To find which of 11 point defects in crystals that contain osmium reaches a defect formation energy of 6.2 eV within 0.1 eV, the defect formation energy is calculated for one candidate after another with MACE-MPA-0 in MACE.

Candidates and their outward shift of the neighbours, from prior calculations:

| candidate | crystal structure | defect | mean outward shift of neighbours (Å) |
|---|---|---|---|
| EuOs4Sb12 | Im-3 | Os-on-Sb antisite, cell of 34 atoms | -0.229 |
| OsSi | R3 | Si-on-Os antisite (13-fold site), +1% biaxial strain in the (111) plane, cell of 32 atoms | -0.014 |
| Ba2NaOsO6 | Fm-3m | O vacancy, cell of 29 atoms | 0.165 |
| OsS2 | Pa-3 | S-on-Os antisite, cell of 24 atoms | 0.131 |
| Ba2LiOsO6 | Fm-3m | Ba vacancy, cell of 39 atoms | 0.048 |
| Os | hcp | Os vacancy, cell of 35 atoms | 0.001 |
| CsRbOs4O12 | F-43m | O vacancy (site 2 of 2), cell of 35 atoms | 0.141 |
| LaOs4As12 | Im-3 | Os-on-As antisite, cell of 34 atoms | -0.053 |
| CsOs2O6 | Fd-3m | Cs vacancy, cell of 35 atoms | 0.033 |
| Pt4Os | R-3m | Os vacancy, cell of 34 atoms | -0.003 |
| TiOsP | P-62m | P vacancy (next to 6 Os and 3 Ti), cell of 26 atoms | -0.122 |

Trend from earlier results, limited to point defects in crystals that contain osmium: larger outward shift of the neighbours, mostly higher defect formation energy. Candidates are picked accordingly. The search starts with the Os-on-Sb antisite in EuOs4Sb12, which gives 2.5 eV. The result falls short of the target. Next is a crystal with a larger outward shift of the neighbours, the Ba vacancy in Ba2LiOsO6 (0.048 Å), which gives 6.2 eV. This is the crystal sought, and the search ends.